Finding the strain along [010] under uniaxial stress at which CsB2C6 (Amm2) reaches a chosen mean nearest-neighbour distance

The aim here is to find the strain along [010] under uniaxial stress at which the mean nearest-neighbour distance of CsB2C6 (Amm2) reaches 1.648 Å, within 0.001 Å. This is done with calculations using PET-OMat-S in UPET 0.3.1. Calculations can only be carried out at the following settings: -1.6, -0.8, 0, +0.8 and +1.6 %.

Starting at +1.6 %, the calculated value is 1.659 Å. The current result is too high. From physics it is known that stretching a crystal usually moves its atoms apart. Following this, the next run used +0.8 % and gave 1.656 Å. A straight line through the last two runs reaches the target at about -1.33 %. The nearest setting available is -1.6 %, which gives 1.648 Å. This meets the target of 1.648 Å within the tolerance, and the search ends.